# Finding a wanted Young's modulus among crystals of space group P3m1 that contain sulfur

My question here is which of 12 crystals of space group P3m1 that contain sulfur reaches a Young's modulus of 59.0 GPa, with a tolerance of 1.0 GPa. I answered it by calculating candidates one after another with PET-OMat-S+D3(BJ) in UPET.

I begin with the formation energy of the candidates, known from earlier calculations and given in the table below.

| candidate | formation energy (eV/atom) |
|---|---|
| In4SeS3 | -0.571 |
| Cd2SeS | -0.610 |
| In2SeS | -0.539 |
| Zn3CdTe2SeS | -0.466 |
| Al3Ga5S8 | -0.802 |
| Al5Ga3Te2Se3S3 | -0.561 |
| HfPtS4 | -1.078 |
| ZrSn2Se2S4 | -0.832 |
| Ga4Te3S | -0.365 |
| Ga4Se3S | -0.590 |
| MgZn2SeS2 | -0.994 |
| VSnS4 | -0.654 |

Among crystals of space group P3m1 that contain sulfur, a higher formation energy has mostly gone together with a lower Young's modulus in earlier results, and I let this guide my choice.

A first calculation, for MgZn2SeS2, gives 63.9 GPa. As the value is too high, I went on to ZrSn2Se2S4, whose formation energy of -0.832 eV/atom is higher. The calculation gives 58.6 GPa. With this, I have found the crystal sought. The search took two runs.